**Setting the volume per atom of Cd3Br4F2 (I4/mmm) through the biaxial strain in the (001) plane**

The aim here is to find the biaxial strain in the (001) plane that gives Cd3Br4F2 (I4/mmm) a volume per atom of 30.84 Å³ within 0.06 Å³. All calculations were done with PBEsol in the unnamed plane-wave code. Only 0, +0.8, +1.6 and +2.4 % can be used as settings.

The first run, at 0 %, gives 29.54 Å³. I found the value to be too low. As stretching a crystal usually gives it more volume, the next setting to try was +1.6 %, and it gave 30.38 Å³. A straight line through the last two runs reaches the target at about +2.48 %. The nearest available setting is +2.4 %, which gives 30.80 Å³. The value is within the tolerance, so the search was complete after three runs.